Target ionisation energy: a search over films that contain sulfur

Which of 11 films that contain sulfur has an ionisation energy of 4.9 eV, within 0.1 eV? The ionisation energy is calculated one candidate at a time with r2SCAN in VASP 6.6.1.

The mean nearest-neighbour distance of each candidate is known from earlier calculations:

```
candidate	crystal structure	film	mean nearest-neighbour distance (Å)
SnPb4Se3S2(11-20)	R-3m	4.2 Å	2.733
HfSnS4(110)	Imma	7.7 Å	2.437
GaCuS2(110)	I-42d	3.8 Å	2.213
Zn5TeS4(100)	I-4m2	5.9 Å	2.318
Zn3Se2S(100)	Cmc2_1	17.6 Å	2.362
Na4SeS(101)	P4/mmm	7.7 Å	2.817
Zn5TeSeS3(010)	Imm2	5.9 Å	2.343
Mg3Se2S(10-10)	P-3m1	9.8 Å	2.497
SnPbTeS(100)	Pmmn	4.4 Å	2.725
ZrSnS4(110)	Imma	10.3 Å	2.454
MgS(001)	rock salt	10.4 Å	2.550
```

For films that contain sulfur, a larger mean nearest-neighbour distance mostly goes with a lower ionisation energy. The choice of candidate follows this.

A first calculation on HfSnS4(110) gives 6.4 eV.

The value is above the target, so we pick a larger mean nearest-neighbour distance. Na4SeS(101) has 2.817 Å and gives 4.2 eV.

From a straight line through the last two points, the target lies near a mean nearest-neighbour distance of 2.696 Å. We take SnPbTeS(100), at 2.725 Å, and get 4.5 eV.

Drawing a straight line through the last two results gives a mean nearest-neighbour distance near 2.602 Å. Next is MgS(001), with 2.550 Å. It gives 5.8 eV.

Result: none found. The search rule and the data collected place the mean nearest-neighbour distance of the wanted crystal between 2.550 Å and 2.725 Å. Every candidate not yet tried lies outside this range. The closest value was SnPbTeS(100)'s, at 4.5 eV.